Among 8 crystals of space group Cmcm that contain silicon, the aim was a Debye temperature of 485.7 K to within 9.0 K. Each candidate was calculated in turn with MACE-MPA-0 in MACE 0.3.16. The table gives the mean atomic mass of each candidate, known in advance.

| candidate | mean atomic mass (u) |
|---|---|
| WSiSn | 110 |
| EuRh2SiAs | 92 |
| Pt3Si2 | 128 |
| Li4SiO4 | 13 |
| HfMnSi | 87 |
| Si | 28 |
| HfSi2 | 78 |
| YRe2SiB | 100 |

In earlier results for crystals of space group Cmcm that contain silicon, the Debye temperature was mostly lower when the mean atomic mass was higher. The candidates were chosen with this in mind.

1. The search began with YRe2SiB, at 320.7 K.
2. The value fell short of the target, so we moved to a lower mean atomic mass and took Si (28 u), which gave 519.6 K.
3. To bring the value down, we picked HfSi2, with a higher mean atomic mass of 78 u, and obtained 485.1 K.

This was the crystal the search had been looking for, found after three runs.